### Picking one of the films that contain chlorine by its electron affinity

The task is to pick out, from 14 films that contain chlorine, a crystal whose electron affinity is 1.35 eV within 0.10 eV. Each candidate is calculated in turn with PBEsol, using Quantum ESPRESSO. Earlier calculations give the band gap for every candidate, as follows:

```
candidate           crystal structure                    film  band gap (eV)
TlBiCl4(010)                     Cmmm                  10.1 Å            1.9
Na4H2ICl(11-20)                     –   7 Å, I at the surface            3.3
CsCrCl3(100)                     C2/m                   6.2 Å            0.2
Na2HCl(11-20)                    R-3m                   3.7 Å            3.5
Cs2TiBr2Cl4(110)                 Imm2                  18.0 Å            1.7
PbCl2(100)                       Pnma                   7.5 Å            2.8
Bi4PClO4(010)                    C2/m                   7.7 Å            1.0
KCl(001)                    rock salt                   6.2 Å            5.0
Al2Ga2P3Cl3(100)                    –  10 Å, P at the surface            1.3
InCl(001)                           –  9 Å, In at the surface            1.7
Cu2AgCl3(100)                   I-4m2                   7.5 Å            0.9
Li2Ag2BrCl3(11-20)                R3m                   7.6 Å            2.5
Mg3H2I2Cl2(100)                     –   7 Å, I at the surface            2.5
BaCl2(10-10)                    P-62m                   6.9 Å            5.2
```

Earlier results for films that contain chlorine show that those with a larger band gap mostly have a smaller electron affinity, so I used that to guide the choice.

1. First came Bi4PClO4(010). Its electron affinity came out at 3.54 eV.
2. The result lies above the target. The next candidate was Na2HCl(11-20), with a larger band gap of 3.5 eV, and it gave 1.33 eV.

That matches the target of 1.35 eV within the tolerance, so this is the crystal I was looking for. It took two runs to find it.